Here we look for a crystal with a mean nearest-neighbour distance of 2.3220 Å, within 0.0400 Å, among 13 crystals of space group R-3m. One candidate at a time is calculated with r2SCAN using VASP.

The mean atomic mass of each candidate is already known, as listed in the table below.

```json
[
  {"candidate": "MgZn3C4N8", "mean atomic mass (u)": 23.8},
  {"candidate": "BaSrHfSnO6", "mean atomic mass (u)": 61.8},
  {"candidate": "HfW", "mean atomic mass (u)": 181.2},
  {"candidate": "SnPb4S5", "mean atomic mass (u)": 110.8},
  {"candidate": "AlCu", "mean atomic mass (u)": 45.3},
  {"candidate": "ZrHfH4", "mean atomic mass (u)": 45.6},
  {"candidate": "Pd6GeBi", "mean atomic mass (u)": 115.0},
  {"candidate": "LaMgPO", "mean atomic mass (u)": 52.5},
  {"candidate": "Y6ScInN8", "mean atomic mass (u)": 50.3},
  {"candidate": "Sr3Ta2O8", "mean atomic mass (u)": 57.9},
  {"candidate": "Y3AlN4", "mean atomic mass (u)": 43.7},
  {"candidate": "Pb2BrN", "mean atomic mass (u)": 127.1},
  {"candidate": "TaVC2", "mean atomic mass (u)": 64.0}
]
```

For crystals of space group R-3m, earlier results show a common pattern: when the mean atomic mass is higher, the mean nearest-neighbour distance is mostly larger as well. Let's use that to pick candidates. We begin with SnPb4S5. Its calculated mean nearest-neighbour distance is 2.9645 Å. Because the result is too high, we choose AlCu, whose mean atomic mass of 45.3 u is lower. Its result is 2.5868 Å. That is too high, so next is a crystal with a lower mean atomic mass: MgZn3C4N8, at 23.8 u. It gives 1.4653 Å. Using a straight line through the two latest results, the estimate is a mean atomic mass of about 40.2 u. Of the candidates left, Y3AlN4 (43.7 u) is closest, and its result is 2.3339 Å. That value is close enough to the target of 2.3220 Å, and this crystal is the one the search was after. It took four runs.